Task: find, among 12 crystals of space group P-42m, a crystal whose elastic constant C11 is 195.53 GPa (tolerance 7.00 GPa). Method: PBEsol, program: unnamed code, one candidate per run. From earlier calculations, the volume per atom of every candidate is known. The values are:

```
candidate   volume per atom (Å³)
CaAl2Te4                    35.8
LiTaCu2S4                   22.2
Al2CdTe4                    31.6
ZnAl2Te4                    29.7
YAl2InN4                    13.3
Sc2Ga5InN8                  12.5
LiTaCu2Te4                  27.6
Al2HgTe4                    31.6
ScAl2InN4                   12.5
Ga4SbAs2P                   23.4
Si14SnC                     19.2
Si14GeSn                    20.9
```

Earlier results for crystals of space group P-42m show that those with a larger volume per atom mostly have a lower elastic constant C11. This guides the choice of the next candidate.

Al2CdTe4 is calculated first and gives 50.47 GPa.

To raise the result, YAl2InN4 is taken next, with a smaller volume per atom of 13.3 Å³. It gives 196.90 GPa.

The tolerance is met, and the search ends with this crystal.